The question was which of 15 crystals that contain tin had a density of 5.5 g/cm³, within 0.2 g/cm³. We calculated the density one candidate at a time, with PET-OMAD-S in UPET.

What we knew going in was the mean atomic mass of each candidate, shown below.

| candidate | structure | mean atomic mass (u) |
|---|---|---|
| CuAuSnBi | P3m1 | 147.1 |
| SnPbO3 | P4mm | 74.8 |
| Si10Ge5Sn | P1 | 47.7 |
| Na4SnS4 | P-42_1c | 37.7 |
| Sn4SeS3 | R-3m | 81.2 |
| SiGeSn2 | P3m1 | 84.5 |
| Si5Sn | P2/m | 43.2 |
| SiGeSn | P-3m1 | 73.1 |
| CdCu2SnSe4 | Ama2 | 84.3 |
| SiGe3Sn2 | Cm | 80.6 |
| CdSnSbCl | Amm2 | 97.1 |
| Y2GaSn2Bi | Amm2 | 115.7 |
| Sc2In2GeSnSe8 | C222 | 81.6 |
| SnPb6S7 | R-3 | 113.3 |
| Cs2Mg5Sn3 | I4/mmm | 74.3 |

For crystals that contain tin, earlier results suggested that when the mean atomic mass was higher, the density was mostly higher too. That steered the choice.

1. Our first calculation was for CdCu2SnSe4 and gave a density of 5.8 g/cm³.
2. With the result above the target, we chose SiGe3Sn2, which had a lower mean atomic mass at 80.6 u, and got 5.2 g/cm³.
3. To bring the value up, the next pick had a higher mean atomic mass. It was Sc2In2GeSnSe8, whose mean atomic mass was 81.6 u, and the result was 5.6 g/cm³.

So this crystal was the one, and the search ended.